Our question is this: which biaxial strain in the (111) plane brings the density of CsH (CsCl type) to 4.13 g/cm³, to within 0.01 g/cm³? To find out, we run calculations with PET-OMAD-S in UPET 0.3.1. We can only run the calculations at the following settings: 0, +1, +2 and +3 %. Values in between are not available.

We start at 0 % and get 4.28 g/cm³. The value so far is too high. Since stretching a crystal usually lowers its density, the next run uses +1 %, and it gives 4.23 g/cm³. The linear estimate from the last two runs is about +3.0 %. The closest setting we can use is +3 %, which gives 4.12 g/cm³. This result is within the tolerance, and we are done after three runs.